Adjusting the biaxial strain in the (010) plane to set the minimum direct gap of GaInO3 (Cm)

The aim was to find the biaxial strain in the (010) plane that brings the minimum direct gap of GaInO3 (Cm) to 3.35 eV, within a tolerance of 0.01 eV, on the basis of HSE06+D4 calculations carried out in the unnamed code. Prior to these calculations, all structures were relaxed with PBEsol. Runs can be carried out only at -2.4, -1.6, -0.8 and 0 %, with no intermediate settings.

The search starts at 0 % with a result of 3.17 eV.

With the first run placed at one end of the range of settings and its result too low, all remaining candidates lie on a single side. Among them, -1.6 % comes next, and it gives 3.29 eV.

According to a linear estimate from the last two runs, the target is reached at about -2.40 %. At -2.4 %, the closest available setting, we find 3.34 eV.

Since this is within the tolerance, the search is complete after three runs.

All runs described above are summarised below, listed in the sequence in which they were performed.

```
strain (%)  minimum direct gap (eV)
0                              3.17
-1.6                           3.29
-2.4                           3.34
```